Ta5Al2C3 (R-3m): the biaxial strain in the (0001) plane required for a given mean nearest-neighbour distance

It was to be found at which biaxial strain in the (0001) plane the mean nearest-neighbour distance of Ta5Al2C3 (R-3m) comes to 2.328 Å, within 0.001 Å. For this, calculations were run with r2SCAN in VASP 6.6.1. The answer has to be looked for among -2, -1, 0, +1 and +2 %, since runs are possible at these settings only.

The first run, at 0 %, gave 2.320 Å. The run so far gave a value that is too low, and stretching a crystal usually moves its atoms apart. This points towards +2 %, which was run next and gave 2.332 Å. A straight line through the last two results gives about +1.3 % for the target. The nearest available setting is +1 %, which gave 2.326 Å. The target of 2.328 Å could not be met within the tolerance. It falls between the results for +1 % and +2 %, two neighbouring settings, and of these +1 % is closer, with 2.326 Å. Interpolating linearly between the two results places the target at about +1.3 %.